To settle which biaxial strain in the (001) plane yields a mean nearest-neighbour distance of 2.1798 Å for WMoN2 (Pmm2), within 0.0010 Å, a series of PET-OMAD-S calculations was run in UPET. Runs are available at 0, +1, +2 and +3 % and at no other settings.

At +1 %, the opening run comes out at 2.1710 Å. It is known that stretching a crystal usually moves its atoms apart. Since the value found so far is too low, the search shifts accordingly to +2 %, where the result is 2.1803 Å.

That falls inside the tolerance, which brings the search to a close. Judging by interpolation between the runs, exactly 2.1798 Å lies at around +1.95 %.